How the biaxial strain in its plane sets the band gap of ZrPtSe3S (single layer)

The question is simple: for which biaxial strain in its plane does the band gap of ZrPtSe3S (single layer) come to 1.231 eV, within a margin of 0.010 eV? Calculations with GLLB-SC in GPAW supply the answer. The crystal structures had already been relaxed with PBEsol before these calculations were made. Only certain settings are open to the calculations here, namely -1.5, -0.75, 0, +0.75 and +1.5 %.

The first run, at 0 %, gives 1.117 eV.

So far the value is too low, and with a single run there is no telling which direction helps. At +1.5 %, the second run gives 1.273 eV.

If the last two results are joined by a straight line, the target lies at about +1.10 %. The nearest setting available, +0.75 %, gives 1.198 eV.

No available setting hits the target. The neighbouring settings +0.75 % and +1.5 % bracket 1.231 eV, yet both miss it by more than the tolerance allows. The nearest result comes from +0.75 %, with 1.198 eV. Interpolating linearly between them puts the target at roughly +1.08 %.

For reference, all the runs are gathered in the table that follows, in the order they were made.

```
strain (%),band gap (eV)
0,1.117
1.5,1.273
0.75,1.198
```